**Adjusting the share of Li replaced by Mg to reach a set lattice parameter a in Li3Sb (P6_3/mmc)**

To establish the share of Li replaced by Mg that gives Li3Sb (P6_3/mmc) a lattice parameter a of 4.614 Å (tolerance 0.020 Å), a series of MACE-MPA-0+D3(BJ) calculations was performed with MACE. Runs are available at 0, 1.85, 4.17 and 16.67 % and at no other settings.

The first calculation, at 1.85 %, gave 4.557 Å. The value is too low, and one point alone does not indicate the direction of the trend. A second run at 0 % gave 4.554 Å.

Since the change was in the wrong direction, the next run was placed on the other side, at 16.67 %, which yielded 4.651 Å. A straight line through the last two points reaches the target at about 10.3 %. The nearest available setting is 4.17 %, which gave 4.574 Å. Although the target of 4.614 Å is bracketed by the results for 4.17 % and 16.67 %, two neighbouring settings, neither lies within the tolerance, so the search stops without a match. The closest result is 4.651 Å, obtained with 16.67 %. Interpolating linearly, the target would be reached at roughly 10.7 %.